Using MACE-MPA-0 in MACE, we searched among 11 crystals of space group P3m1 for one whose Debye temperature is 392.7 K, allowing a deviation of 10.0 K, and calculated the candidates one by one. Previous calculations provide the volume per atom for all candidates, which are summarised in the table that follows.

| candidate | volume per atom (Å³) |
|---|---|
| CoNiPd | 12.672 |
| SiSn3Pb2 | 34.972 |
| TaNbSi | 17.235 |
| In2AsP | 28.084 |
| AlIn2Bi3 | 37.246 |
| Al3NiRhIr | 13.272 |
| NiPdSi | 13.493 |
| Co2Ir | 12.397 |
| FeMoBiP | 16.737 |
| SnPb2SeS2 | 27.492 |
| TiVCrN3 | 8.826 |

The selection was guided by the trend seen earlier for crystals of space group P3m1, in which a larger volume per atom mostly comes with a lower Debye temperature.

We began with FeMoBiP and obtained a Debye temperature of 277.3 K. With the value below the target, we moved to TiVCrN3, whose volume per atom of 8.826 Å³ is smaller, and found 682.2 K. The last two results, joined by a straight line, suggest a volume per atom of about 14.482 Å³. The nearest remaining candidate is NiPdSi (13.493 Å³), for which we found 317.5 K. A straight line through the last two results puts the target at a volume per atom of about 12.531 Å³. Of the remaining candidates, Co2Ir comes nearest with 12.397 Å³, and it gave 438.1 K. Since the value lay above the target, the next candidate was Al3NiRhIr, which has a larger volume per atom of 13.272 Å³, and its calculation returned 392.5 K. This is the crystal that was sought, so the search ended here after five runs.